We have 9 crystals of space group P4/mmm. We want one with a mean nearest-neighbour distance of 2.57 Å, give or take 0.01 Å. Each candidate is calculated separately with r2SCAN+SOC in the unnamed plane-wave code.

One thing is known in advance: the mean atomic mass. This table gives it for each candidate.

| candidate | mean atomic mass (u) |
|---|---|
| CdPbSe2 | 119.39 |
| Ta5Mo3 | 149.07 |
| GaAlN2 | 31.18 |
| AlCu | 45.26 |
| TiTaAl5Mo | 57.46 |
| Y2Ga8Co | 72.23 |
| V5Mo3 | 67.82 |
| Nb5Mo3 | 94.05 |
| TaAl6W | 65.84 |

For crystals of space group P4/mmm, a higher mean atomic mass mostly goes with a larger mean nearest-neighbour distance. That is what earlier results show. So it guides which candidate we pick.

We calculate TiTaAl5Mo first and get 2.76 Å. Above target. We go to GaAlN2, with its lower mean atomic mass of 31.18 u, and get 2.07 Å. Draw a straight line through the last two results. It puts the target at a mean atomic mass of about 50.22 u. Of the crystals left, AlCu comes nearest, at 45.26 u. It gives 2.57 Å. That does it. AlCu gives 2.57 Å, which counts as 2.57 Å. We needed three runs.